# Target longitudinal speed of sound in crystals of space group Cm

We calculate the longitudinal speed of sound of 9 crystals of space group Cm one after the other with PBEsol in the unnamed plane-wave code, until a value lies within 0.200 km/s of 6.783 km/s. The candidates and their mean nearest-neighbour distances, as obtained in earlier calculations, are as follows.

| candidate | mean nearest-neighbour distance (Å) |
|---|---|
| Si9Ge2Sn | 2.37 |
| Zn2CdTe2Se | 2.54 |
| CuAgSi4P6 | 2.24 |
| AlGa3Sb2As2 | 2.50 |
| Si8SnC3 | 1.94 |
| Mg3Be2CdTe6 | 2.58 |
| GaIn3P4 | 2.45 |
| Y2ScBN4 | 1.79 |
| B3SbAsP | 2.02 |

For crystals of space group Cm, earlier results indicate that the longitudinal speed of sound is mostly lower where the mean nearest-neighbour distance is larger. The choice of candidates follows this trend.

The search begins with Mg3Be2CdTe6, which gives 3.768 km/s. Below target, so the search moves to B3SbAsP, with a smaller mean nearest-neighbour distance (2.02 Å), and obtains 7.601 km/s. The result exceeds the target. Moving to a larger mean nearest-neighbour distance, we take CuAgSi4P6 (2.24 Å), which gives 6.809 km/s. With this result the crystal in question is found, after three runs.